At which biaxial strain in the (001) plane does BaTe (rock salt) reach an in-plane stress of 0.8 GPa, within 0.2 GPa? This is determined by calculations with MACE-MPA-0 in MACE. No runs are provided outside the set -2, -1, +1 and +2 %.

The search starts at -2 %, which gives -1.8 GPa.
-1 % is chosen next. The value so far is too low, and more stretching needs more tensile stress. The run with -1 % gives -0.8 GPa.
From the last two points, a straight line predicts the target at about +0.6 %. Running at +1 %, the nearest available value, gives 0.8 GPa.
That lies within the tolerance, so no further runs are made.